At which share of Si replaced by Ga does the lattice parameter c of Ti3IrSi4 (Pm) come to 6.1181 Å, within 0.0050 Å? I answered this with SevenNet-l3i5 calculations in SevenNet 0.13.0. Runs can be done at 0, 6.25, 12.5 and 25 % and at no other setting.

At 12.5 %, the first run gave 6.0764 Å. The result lies below the target, but one run says nothing about the direction, so I added a run at 25 %. That gave 6.0393 Å. Wrong direction. On the other side, at 0 %, I got 6.1373 Å. Following a straight line through the last two runs leads to about 4.9 %. The nearest available setting, 6.25 %, gave 6.1172 Å. With 6.1172 Å at 6.25 %, the target of 6.1181 Å is met. The search took four runs.

Here is the complete list of runs, in the sequence in which I made them:

\begin{tabular}{lr}
\hline
share replaced (\%) & c (Å) \\
\hline
12.5 & 6.0764 \\
25 & 6.0393 \\
0 & 6.1373 \\
6.25 & 6.1172 \\
\hline
\end{tabular}